Question: at which biaxial strain in the (10-10) plane does the density of SrRu2O6 (P-31m) reach 5.31 g/cm³, within 0.01 g/cm³? I answer it with r2SCAN calculations in VASP. I can only run the calculations at -1.6, -0.8, 0, +0.8 and +1.6 %.

Starting point: 0 %, giving 5.22 g/cm³. Stretching a crystal usually lowers its density. With the current value too low, that points me to −1.6 %, and the run there gives 5.31 g/cm³. This is close enough to 5.31 g/cm³, and the search ends.